At which pressure does the minimum direct gap of Al4GaIn3O12 (R3) come to 3.040 eV, within 0.030 eV? We determine this with PBEsol in Quantum ESPRESSO. Only the settings 0, 5, 10 and 20 GPa are open to calculation.

A first calculation at 0 GPa gives 2.726 eV. A first result below the target at the outermost setting leaves only one direction open. The search therefore turns to 10 GPa and finds 2.945 eV. We move further in the same direction, to 20 GPa, since the last step falls short. This yields 3.106 eV. Since 10 GPa and 20 GPa are adjacent settings whose results lie on either side of 3.040 eV, and neither lies within the tolerance, the search stops here. It reports 20 GPa as the closest, with 3.106 eV, and estimates from a straight line that the target corresponds to about 15.9 GPa.

The following table gathers all runs from this section in the order of their execution.

```
pressure (GPa)  minimum direct gap (eV)
0                                 2.726
10                                2.945
20                                3.106
```